# A crystal of required density, sought among crystals that contain aluminium

The 12 crystals that contain aluminium considered here are calculated one at a time with HSE06 in the unnamed plane-wave code, until one gives a density of 5.387 g/cm³ within 0.100 g/cm³.

The following table gives the known mean atomic mass of every candidate.

| candidate | structure | mean atomic mass (u) |
|---|---|---|
| Al3InSe4 | Pm-3m | 64.0 |
| LiAlTe2 | P3m1 | 72.3 |
| AlGa3Bi3P | Pmm2 | 111.8 |
| AlN | P4_2/mnm | 20.5 |
| Al2In3Sb5 | R3m | 100.7 |
| AlCdAsS | R3m | 61.6 |
| Al2Ga3SbP4 | R3m | 50.9 |
| AlGaCu2S4 | I-4 | 44.0 |
| AlAgHg2S4 | I-42m | 83.0 |
| Al3NiCuRh | Amm2 | 51.0 |
| Al2In3P5 | R3m | 55.3 |
| Al2Ag2TeSe3 | C2 | 79.3 |

In earlier results for crystals that contain aluminium, those with a higher mean atomic mass have mostly shown a higher density. The search makes use of this.

Starting with LiAlTe2, one obtains 4.573 g/cm³. The value lies below the target, so Al2In3Sb5, whose mean atomic mass of 100.7 u is higher, is calculated next, giving 5.114 g/cm³. The result falls short of the target. The next candidate is therefore AlGa3Bi3P, whose mean atomic mass is higher at 111.8 u, and it yields 6.467 g/cm³. The search ended without a match. On the results so far and the rule that guided the search, the wanted crystal should have a mean atomic mass between 100.7 u and 111.8 u, but none of the untried candidates falls within that range. The closest result was that of Al2In3Sb5, at 5.114 g/cm³.